The biaxial strain in the (010) plane at which the band gap of Si2GeO6 (C222) reaches 4.833 eV, within 0.004 eV, is sought by calculations with MS2 in VASP 6.6.1. The crystal structures had been relaxed beforehand with PBEsol. The available settings are limited to -1.6, -0.8, 0, +0.8 and +1.6 %.

A value of 4.769 eV results from the initial run at +0.8 %.
A second run at +1.6 % is needed, because the first value is too low and one run gives no direction. It yields 4.708 eV.
A straight line through the last two runs reaches the target at about −0.04 %. The nearest available setting, 0 %, gives 4.809 eV.
The direction of the last step was correct, though not sufficient. At −0.8 %, further along, 4.832 eV is obtained.
With 4.832 eV at −0.8 %, the target is reached.